We look for the biaxial strain in its plane at which GeS (single layer) has an ionisation energy of 5.421 eV, within 0.007 eV. The runs use r2SCAN in VASP. The relaxed structures come from PBE. The available settings are -0.75, 0, +0.75 and +1.5 %. No other settings can be run.

The first run, at 0 %, gives 5.355 eV. Below target. With only one run the direction is unclear, so we test +1.5 %, which gives 5.422 eV. This lies within the tolerance of the target. The search took two runs.